### Volume per atom of PbSe (rock salt) as a function of pressure

A target volume per atom of 30.76 Å³, with a tolerance of 0.30 Å³, is set for PbSe (rock salt). The required pressure is located by calculations with PBE in the unnamed plane-wave code. Only the settings -2, -1, 0, 1.8, 4.2, 18, 45 and 60 GPa are available for runs.

The first run, at 4.2 GPa, gives 27.84 Å³. Because pressure lowers the volume per atom, and the value so far is too low, the search was moved to 0 GPa. A value of 30.05 Å³ was found. A linear estimate from the last two runs places the target at about -1.3 GPa. The run is made at -1 GPa, the nearest available setting, and gives 30.73 Å³. The result is close enough to 30.76 Å³, so the search is ended. In total, three runs were made.

A complete list of the runs, in the order in which they were carried out, is given below.

<table>
<tr><th>pressure (GPa)</th><th>volume per atom (Å³)</th></tr>
<tr><td>4.2</td><td>27.84</td></tr>
<tr><td>0</td><td>30.05</td></tr>
<tr><td>-1</td><td>30.73</td></tr>
</table>